Aim of this experiment: find the biaxial strain in the (001) plane that brings the density of states near the Fermi level of NbSF2 (P4/mmm) to 0.414 states/eV per atom (tolerance 0.005 states/eV per atom). Method: PBEsol, as implemented in ABINIT. For this question, only the settings -4.5, -3, -1.5 and 0 % are open to us in the runs.

We begin with 0 %, which yields 0.459 states/eV per atom. Because the opening run was made at an extreme setting and already gave a value that is too high, the search can only move in one direction. We continue with −1.5 %, which yields 0.428 states/eV per atom.

The direction was right, but the step was too short. The next run is at −4.5 %, further on. It gives 0.378 states/eV per atom. Drawing a straight line through the last two results, we expect the target near −2.3 %. The closest setting we can use is −3 %. It gives 0.402 states/eV per atom. The search ends without a match. The settings −3 % and −1.5 % are neighbours, and the target of 0.414 states/eV per atom lies between their results, but neither result is within the tolerance. The closer of the two is −3 %, with 0.402 states/eV per atom. A straight line between the two results reaches the target at about −2.3 %.